The question is which pressure brings the effective hole mass of LuNbO4 (P-4m2) to 1.345 mₑ, within 0.020 mₑ. It is answered by PBE calculations carried out with Quantum ESPRESSO. Runs are available at 0, 5, 10, 15 and 20 GPa and at no intermediate or further settings.

The first calculation is done at 0 GPa and gives 1.600 mₑ.

With the first run at the edge of the range giving too high a value, the search could only move in one direction. 10 GPa was therefore used next and gave 1.351 mₑ.

The result is within the tolerance, which ends the search. In total, two runs were needed.